### A search among crystals of three elements for a given maximum zone-centre phonon frequency without LO shift: progress report

The question is which of 11 crystals of three elements has a maximum zone-centre phonon frequency without LO shift of 565.2 cm⁻¹, within 20.0 cm⁻¹. We calculate the maximum zone-centre phonon frequency without LO shift with PBE in the unnamed code, one candidate at a time.

For each candidate, the mean nearest-neighbour distance is known from previous calculations, as listed below.

```
candidate              mean nearest-neighbour distance (Å)
ScBiO3 (R32)                                          2.18
CuAg2Mo2 (I4mm)                                       2.69
In5As3P2 (Imm2)                                       2.62
Zr2TiO6 (Immm)                                        2.14
Ga3As2P (Imm2)                                        2.42
TiVZn6 (P4/mmm)                                       2.71
Zr3NbO8 (Pmm2)                                        2.06
ScAuSn (half-Heusler)                                 2.82
Ga3InO6 (R3)                                          1.97
CaClF (P6_3/mmc)                                      2.54
LuGa3O6 (Cm)                                          1.90
```

Earlier results for crystals of three elements show that those with a larger mean nearest-neighbour distance mostly have a lower maximum zone-centre phonon frequency without LO shift. We use this to guide the choice of candidates. We started with In5As3P2, which gives 302.0 cm⁻¹. Too low. We therefore moved to a smaller mean nearest-neighbour distance and took Zr2TiO6, with 2.14 Å. It yields 640.3 cm⁻¹. A linear estimate from the two most recent results gives a mean nearest-neighbour distance of about 2.25 Å. The nearest remaining crystal is ScBiO3, with 2.18 Å, and it gives 553.1 cm⁻¹. ScBiO3 gives 553.1 cm⁻¹, which meets the target, so the search is complete after three runs.